The biaxial strain in the (111) plane at which CdS (zinc blende) reaches a given band gap

The task is to find the biaxial strain in the (111) plane at which CdS (zinc blende) has a band gap of 1.905 eV, within 0.010 eV. The runs use HSE06 in Quantum ESPRESSO 7.5. The crystal structures were relaxed beforehand with a different method, r2SCAN. The set of possible settings is fixed. It consists of 0, +1, +2 and +3 %.

The first run is at 0 %. It gives 2.061 eV. The first run used a setting at one end of the range. Its result was too high. Only settings on one side remain. The next run uses +2 % and gives 1.907 eV. The result is close enough to the target 1.905 eV. No further run is needed.